The pressure is varied for NaAgB2Se4 (I422). The aim is a minimum direct gap of 1.039 eV, with a tolerance of 0.010 eV. GPAW computes each run with PBEsol. We can run the calculation at 0, 2, 4 and 8 GPa, and at no other setting.

At 8 GPa, the first run yields 0.752 eV. An extreme setting was tried first. The value there is too low. Only one direction is left open. Setting 4 GPa is run next. It yields 0.875 eV. From the last two runs, a straight line gives about -1.3 GPa. We take 0 GPa, the nearest setting. It returns 1.040 eV. This matches the target of 1.039 eV within the tolerance. The search ends after three runs.